We have 9 crystals that contain silicon, and we want the one whose Young's modulus comes to 248.89 GPa, give or take 10.00 GPa. Each candidate gets its own rev-vdW-DF2 calculation in CP2K.

Earlier calculations give us the formation energy of every candidate, as listed here:

| candidate | structure | formation energy (eV/atom) |
|---|---|---|
| SiSnC2 | P-6m2 | 1.15 |
| SiC3 | P-4m2 | 0.40 |
| Sc3GaSi | Pm-3m | -0.17 |
| Si3N4 | I-43d | -1.13 |
| Si3Sn4C | Pm | 0.29 |
| RuSi | CsCl type | -0.54 |
| SiPbC2 | P-6m2 | 1.59 |
| TiSiC2 | P-6m2 | 0.23 |
| PtIrSi2 | Pmn2_1 | -0.64 |

We can use a trend from earlier results: among crystals that contain silicon, when the formation energy goes up, the Young's modulus mostly goes down. So when the Young's modulus should be lower, we pick a candidate whose formation energy is higher.

We begin with Si3Sn4C. The calculation gives 58.18 GPa. This is below the target. The next crystal is PtIrSi2, whose formation energy of -0.64 eV/atom is lower. It gives 255.57 GPa. That settles it: this is the crystal we were looking for, found after two runs.